Here we look for the pressure at which the volume per atom of Ni2Ge (P6_3/mmc) equals 11.876 Å³, within 0.020 Å³, based on MACE-MPA-0 calculations in MACE 0.3.16. Runs are available only at the following settings: 0, 1.5, 3, 4.5 and 6 GPa.

The first run, at 4.5 GPa, gives 11.586 Å³. So far the result is too low. It is known that pressure lowers the volume per atom, which points the search toward 3 GPa. That run gives 11.676 Å³.

From a straight line through the two latest results, the target should be reached at roughly -0.3 GPa. At 0 GPa, the nearest setting available, the result is 11.873 Å³. That is within the tolerance, so the search ends here.